The task was to find a crystal with a density of states near the Fermi level of 2.81 states/eV per atom, within 0.08 states/eV per atom, among 8 crystals that contain erbium. Calculations used PBEsol in VASP, one crystal after another. Earlier work had computed the volume per atom for all candidates. The values follow.

```
candidate     structure  volume per atom (Å³)
ErCuSn     half-Heusler                 21.80
ErScC4             Pmmm                  9.68
ErZrC4             Pmmm                 10.21
ErHfC4             Pmmm                 10.04
ErCoAgB2          I-4m2                 12.13
ErAgSn     half-Heusler                 24.78
ErAuSn     half-Heusler                 24.60
ErYZnCd           F-43m                 23.59
```

For crystals that contain erbium, earlier data linked volume per atom and density of states near the Fermi level. A larger volume per atom mostly came with a higher density of states near the Fermi level. That guided which candidate we tried. A first calculation on ErZrC4 gave a density of states near the Fermi level of 0.88 states/eV per atom. The result was below the target. We chose ErAgSn, whose volume per atom was larger at 24.78 Å³. It gave 2.81 states/eV per atom. This crystal met the target of 2.81 states/eV per atom. The search ended.